## Finding a crystal with a target density of states near the Fermi level among crystals that contain titanium

This search runs through 10 crystals that contain titanium, one PBEsol calculation in VASP at a time, until a density of states near the Fermi level of 0.61 states/eV per atom, within 0.02 states/eV per atom, turns up. From earlier calculations, the volume per atom of each candidate is known. The values are as follows.

| candidate | structure | volume per atom (Å³) |
|---|---|---|
| Sr2Ti2P2OF2 | I4/mmm | 16.61 |
| ZrTiNiSi3 | Amm2 | 14.78 |
| Ti2Ta2Nb2C3 | C2/m | 13.41 |
| TiNbAlC | P-6m2 | 13.91 |
| TiMo5 | P2/m | 15.31 |
| TiNb | Pmm2 | 17.10 |
| TiTa2VC2 | P3m1 | 12.67 |
| TiMnZnPb | Pmm2 | 16.89 |
| TiAl4Mo | Amm2 | 15.16 |
| TiNi2IrSi4 | Pm | 12.70 |

Earlier results for crystals that contain titanium show that those with a larger volume per atom mostly have a higher density of states near the Fermi level as well. This trend guides the choice of candidates.

1. We begin with TiNb, which gives 1.37 states/eV per atom.
2. To bring the value down, we try TiNi2IrSi4, with a volume per atom of 12.70 Å³, which is smaller. It returns 0.30 states/eV per atom.
3. On a straight line, the target sits at a volume per atom around 13.97 Å³. We pick TiNbAlC, whose volume per atom of 13.91 Å³ comes closest, and obtain 0.35 states/eV per atom.
4. Too low. We turn to TiMo5, whose volume per atom is larger at 15.31 Å³, and obtain 0.60 states/eV per atom.

This is the crystal the search is after, found after four runs.